### A crystal with the wanted band gap, picked from crystals of space group R-3

Task: among 8 crystals of space group R-3, find one with a band gap of 2.80 eV to within 0.20 eV. Candidates are calculated one after another with optB86b-vdW in VASP. Structures come from an earlier relaxation with PBE.

The mean atomic mass of each candidate is already known:

| candidate | mean atomic mass (u) |
|---|---|
| V2Te3 | 96.94 |
| La2WO6 | 61.96 |
| Cr2Se3 | 68.18 |
| NaNbO3 | 32.78 |
| Li2WGeO6 | 36.63 |
| Sc3InO6 | 34.57 |
| Ga3InO6 | 42.00 |
| Li2FeOsN6 | 34.40 |

In earlier results for crystals of space group R-3, those with a higher mean atomic mass mostly showed a smaller band gap. So we lean on the mean atomic mass when choosing.

1. Starting with NaNbO3: 4.07 eV.
2. Too high, so we chose La2WO6, with a higher mean atomic mass of 61.96 u. It gives 2.93 eV.

So this crystal is the one the search was after. Done after two runs.